The aim was to find the strain along [0001] under uniaxial stress at which the uniaxial stress of Al2GaInO6 (R3) reached −6.38 GPa, within 0.60 GPa. This was determined by calculations with r2SCAN in VASP. The runs were restricted to the following settings: -2, -1, +1 and +2 %.

At +2 %, the starting point, the result was 6.14 GPa.

The result up to this point was too high. Because more stretching needs more tensile stress, the setting was changed to −1 %. This gave −3.13 GPa.

A linear estimate from the last two runs gave about −2.1 %, and the calculation was therefore made at −2 %, the nearest setting, yielding −6.23 GPa.

This was within the tolerance, and the search ended.